The pressure at which the volume per atom of Sn3PbS4 (R-3m) equals 23.99 Å³, to within 0.10 Å³, is found by calculations in Quantum ESPRESSO 7.5 with PBE. Only the following settings are available for calculation: 0, 1.5, 3, 4.5 and 6 GPa.

At 0 GPa, the first run yields 25.50 Å³. The last result is too high, and pressure lowers the volume per atom. Accordingly, 3 GPa is tried next. It yields 24.24 Å³. Since the last step fell short, 4.5 GPa is tried next. The result is 23.72 Å³. No setting meets the tolerance. The target 23.99 Å³ lies between the results for 3 GPa and 4.5 GPa, which are neighbours, but neither result is close enough. The closest is 3 GPa, with 24.24 Å³. A straight line between the two results reaches the target at about 3.7 GPa.